Calculations with PET-OMAD-S+D3(BJ) in UPET were used to find the biaxial strain in the (10-10) plane at which the volume per atom of BaAlSiH (P3m1) came to 20.29 Å³, to within 0.04 Å³. Runs were available for 0, +1, +2 and +3 %, and only for these.

At 0 %, the starting point, the result was 19.49 Å³.

+2 % was run next and gave 20.04 Å³. It lay on the side indicated by physics, since stretching a crystal usually gives it more volume and the value so far had been too low.

The straight line through the last two points crossed the target at about +2.9 %. At +3 %, the nearest setting, the result was 20.31 Å³.

This was within the tolerance, and the search ended after three runs.